Among 10 films with (11-20) faces that contain silicon, one with a surface energy of 0.83 J/m², within 0.06 J/m², is sought. Candidates are calculated one at a time with PBE in Quantum ESPRESSO 7.5.

The mean nearest-neighbour distance of each candidate, known from earlier calculations, is listed below.

```
candidate	crystal structure	film	mean nearest-neighbour distance (Å)
SnGeSiC(11-20)	P3m1	3.7 Å	2.0034
NbSiC2(11-20)	P6_3mc	6.4 Å	1.8918
HfSiC2(11-20)	R3m	8.3 Å	1.9394
Si3C(11-20)	R3m	5.1 Å	1.9853
TiSiN2(11-20)	R-3m	5.6 Å	1.9053
SiGe2Pb3(11-20)	P3m1	9.0 Å	2.7489
MoSiC2(11-20)	R3m	7.8 Å	1.8919
PdRuSi4(11-20)	R-3m	4.0 Å	2.4184
MoSi3C4(11-20)	P3m1	6.2 Å	1.8366
LuSi2(11-20)	P6/mmm	8.2 Å	2.5390
```

Since earlier results for films with (11-20) faces that contain silicon mostly pair a larger mean nearest-neighbour distance with a lower surface energy, the search is steered accordingly. The search starts with SiGe2Pb3(11-20), which gives 0.52 J/m². This result is too low, so a crystal with a smaller mean nearest-neighbour distance is taken next: PdRuSi4(11-20), with a mean nearest-neighbour distance of 2.4184 Å. It gives 1.04 J/m². The last two results, joined by a straight line, point to a mean nearest-neighbour distance of about 2.5519 Å. Of the remaining crystals, LuSi2(11-20), with 2.5390 Å, is closest and gives 0.59 J/m². The results so far, together with the rule that guided the search, place the mean nearest-neighbour distance of the wanted crystal between 2.4184 Å and 2.5390 Å, yet no untried candidate falls in that interval. The closest result, 1.04 J/m², belongs to PdRuSi4(11-20), and the search ends here after three runs.